A minimum direct gap of 0.9 eV, within 0.1 eV, is sought among 8 crystals that contain nitrogen. Candidates are calculated one after another with LDA in SIESTA 5.4.2. All structures were first relaxed with rev-vdW-DF2. The values were then calculated on these structures. The mean atomic mass is already available for each candidate. It is shown in the table.

| candidate | mean atomic mass (u) |
|---|---|
| InB7N8 (Cmm2) | 18.91 |
| AlB3As2N2 (Pmm2) | 29.66 |
| AlB5P2N4 (P3m1) | 16.58 |
| BN (NiAs type) | 12.41 |
| AlB3P2N2 (P3m1) | 18.67 |
| ScB7N8 (Cmm2) | 14.54 |
| B2SbN3 (C2/m) | 30.90 |
| AlBN2 (P-6m2) | 16.45 |

Earlier results for crystals that contain nitrogen suggest a rule. A higher mean atomic mass mostly comes with a smaller minimum direct gap. Candidates were chosen with this in mind.

AlBN2 is calculated first. Its minimum direct gap comes out as 1.7 eV. The value is too high. The search moves to a higher mean atomic mass. InB7N8, with 18.91 u, gives 2.7 eV. The value for InB7N8 moved away from the target, against expectation. The mean atomic mass is therefore not the whole story. The search goes on. As the last result is too high, we move to AlB3As2N2, whose mean atomic mass is higher at 29.66 u, and obtain 1.0 eV. This crystal is therefore the one sought.